This search goes through 13 crystals that contain silver to find a bulk modulus of 119.61 GPa, within 3.00 GPa. One candidate is calculated at a time, using PBE in GPAW 26.7.0.

Previous calculations provide the formation energy for all candidates:

| candidate | structure | formation energy (eV/atom) |
|---|---|---|
| AlAgSeS | I2_12_12_1 | −0.6861 |
| AgAu | R-3m | −0.0460 |
| LiAg3Br4 | C2/m | −0.6823 |
| CeCuAgGe2 | I-4m2 | −0.4156 |
| Ba2AgAuBi2 | P-6m2 | −0.7489 |
| YInAg | I4mm | −0.3075 |
| Zn2AgAu | Heusler | −0.1549 |
| Ag3Pt | Cu3Au type | 0.0081 |
| LiAlAg2 | P4/mmm | −0.1890 |
| Cs2GaAgCl6 | P-3m1 | −1.4109 |
| LiAg3Cl4 | C2/m | −0.7847 |
| Cu2AgSn | Heusler | 0.0552 |
| InAgSn | P3m1 | 0.0522 |

Previous results for crystals that contain silver suggest a link: a higher formation energy mostly comes with a higher bulk modulus. The choice of candidates follows this.

CeCuAgGe2 is calculated first. The result is 87.75 GPa. Since the value is too low, Ag3Pt is chosen next for its higher formation energy, 0.0081 eV/atom. It gives 121.66 GPa. Ag3Pt meets the target with 121.66 GPa, after two runs.